The task is to find the biaxial strain in the (100) plane giving MnFeCoPt (Pmmm) a maximum atomic spin moment of 2.99 μB, to within 0.01 μB. Runs are done with PBE in VASP 6.6.1. Runs are possible only at -1, -0.5, 0, +0.5 and +1 %.

The first run, at 0 %, gives 3.01 μB.

The value is too high, but a single run cannot tell which way to move. At +1 % we get 3.07 μB.

A straight line through the last two results meets the target at about -0.33 %, so we run at the nearest available setting, -0.5 %, and get 2.98 μB.

With 2.98 μB at -0.5 %, the target is met after three runs.